Which of 13 crystals of 5 elements reaches a band gap of 3.584 eV, to within 0.100 eV? Candidates are calculated in turn with PBEsol in the unnamed plane-wave code. The table below lists the formation energy of every candidate, taken from earlier calculations.

```
candidate               formation energy (eV/atom)
AlGaIn2Sb2As2 (Fmm2)                         −0.15
La2HSeSF (P3m1)                              −2.34
Na2Ag2Sb4Se7S (Cm)                           −0.39
Li2ZnGeTe2Se2 (P1)                           −0.61
ZrHf2SnPb4O12 (Amm2)                         −2.28
Ti2Al2Cu2PdPt (P-4m2)                        −0.64
AlGa2InAsP3 (Cm)                             −0.36
Ba2MnCu2Se2O2 (I4/mmm)                       −1.43
ZnAl3GaCdO8 (R3m)                            −2.38
BaSrHfSnO6 (Pmmm)                            −2.86
CdCu2SiTe3Se (Cm)                            −0.18
BaCaAlRuO6 (F-43m)                           −2.34
Mg2Zn2SiSnO8 (Imm2)                          −2.13
```

Among crystals of 5 elements, a higher formation energy mostly goes with a smaller band gap, according to earlier results. The search uses this trend to pick the next candidate.

For Mg2Zn2SiSnO8, the first candidate, the result is 1.875 eV. This is too low, so a crystal with a lower formation energy is next: ZnAl3GaCdO8, with −2.38 eV/atom. It gives 2.840 eV. Since the result falls short of the target, the next choice is BaSrHfSnO6, whose formation energy of −2.86 eV/atom is lower. It yields 3.516 eV. With this result the crystal sought is found, and no further candidates are examined.